Finding a given minimum direct gap among crystals with the cubic perovskite structure

Which of 9 crystals with the cubic perovskite structure has a minimum direct gap of 7.699 eV within 0.070 eV? Candidates calculated in turn with PW91 using FLEUR MaX-R8.1. Input structures: relaxed with PBEsol. Mean atomic mass is available for every candidate:

| candidate | mean atomic mass (u) |
|---|---|
| CsPbBr3 | 116.0 |
| HfPbO3 | 86.7 |
| PbTiO3 | 60.6 |
| PbZrO3 | 69.3 |
| CsCdCl3 | 70.3 |
| KMgF3 | 24.1 |
| LiNbO3 | 29.6 |
| BaZrO3 | 55.3 |
| SrTiO3 | 36.7 |

For crystals with the cubic perovskite structure, earlier results give a trend: where the mean atomic mass is higher, the minimum direct gap is mostly smaller. The choice of candidates follows this. Run 1, PbTiO3: minimum direct gap 1.619 eV. Below target, so lower mean atomic mass next: KMgF3, mean atomic mass 24.1 u, gives 7.680 eV. Accepted as the crystal looked for. Total: two runs.